The aim is a volume per atom of 31.295 Å³ (within 0.600 Å³) among 8 crystals that contain bromine. SevenNet-0+D3(BJ) calculations in SevenNet 0.13.0 treat one candidate at a time.

Each candidate's mean atomic mass, available beforehand, is tabulated below.

| candidate | structure | mean atomic mass (u) |
|---|---|---|
| RbBr | rock salt | 82.7 |
| Bi4BrCl3O4 | Amm2 | 90.5 |
| Li6PBrO5 | F-43m | 17.9 |
| LiInBr4 | Cmmm | 73.6 |
| CdBr2 | R-3m | 90.7 |
| Hg3PBrO4 | P2_13 | 86.3 |
| HfTiBrN2Cl | Pm | 61.6 |
| CaHfBr6 | Pmma | 87.2 |

Guided by earlier results for crystals that contain bromine, in which a higher mean atomic mass mostly accompanies a larger volume per atom, the search picks candidates accordingly.

We begin with RbBr, obtaining 40.810 Å³.

Since the value is too high, HfTiBrN2Cl is tried next, having a lower mean atomic mass of 61.6 u. It yields 18.569 Å³.

A straight line through the last two results puts the target at a mean atomic mass of about 73.7 u. Closest among those left is LiInBr4 (73.6 u), which gives 28.097 Å³.

The search concluded without a match. Based on the results obtained and the rule guiding the selection, the desired crystal should have a mean atomic mass between 73.6 u and 82.7 u, yet none of the remaining untried candidates falls within this range. The closest computed value, 28.097 Å³, was found for LiInBr4.